Among 10 films with (11-20) faces that contain phosphorus we look for a crystal whose minimum direct gap is 1.2 eV to within 0.1 eV. Each candidate is calculated separately with LDA, using GPAW. For each candidate, the table lists the mean nearest-neighbour distance obtained in earlier calculations.

\begin{tabular}{lrrr}
\hline
candidate & crystal structure & film & mean nearest-neighbour distance (Å) \\
\hline
Ga2AsP(11-20) & R3m & 5.9 Å & 2.36 \\
GaP(11-20) & wurtzite & 9.6 Å & 2.33 \\
Ba2PCl(11-20) & R-3m & 6.8 Å & 3.06 \\
BP(11-20) & wurtzite & 9.5 Å & 1.90 \\
ZnCdPF(11-20) & P-6m2 & 6.1 Å & 2.25 \\
AlP(11-20) & wurtzite & 7.7 Å & 2.31 \\
AlInAsP(11-20) & R3m & 10.1 Å & 2.42 \\
Al2PN(11-20) & P3m1 & 6.9 Å & 1.95 \\
Al2GaAsP2(11-20) & P3m1 & 7.8 Å & 2.34 \\
BaCuP(11-20) & P6\_3/mmc & 8.2 Å & 2.52 \\
\hline
\end{tabular}

For films with (11-20) faces that contain phosphorus, earlier results suggest that a larger mean nearest-neighbour distance usually comes with a smaller minimum direct gap, so the choice follows that trend.

The calculation for BP(11-20), the first candidate, gives a minimum direct gap of 1.7 eV.

A candidate with a larger mean nearest-neighbour distance should bring the value down. The next one is ZnCdPF(11-20), whose mean nearest-neighbour distance is 2.25 Å, and it gives 1.4 eV.

Linear estimate from the last two results: the target should lie at a mean nearest-neighbour distance near 2.48 Å. The closest remaining candidate is BaCuP(11-20), with 2.52 Å. Its result is 0.3 eV.

A straight line through the last two results puts the target at a mean nearest-neighbour distance of about 2.30 Å. Of the remaining candidates, AlP(11-20) comes nearest (2.31 Å) and gives 1.8 eV.

From a linear estimate, the target corresponds to a mean nearest-neighbour distance of roughly 2.39 Å. We therefore calculate AlInAsP(11-20), whose mean nearest-neighbour distance of 2.42 Å is nearest to this, and obtain 1.2 eV.

The search ends with AlInAsP(11-20), which gives 1.2 eV, close enough to 1.2 eV. This took five runs.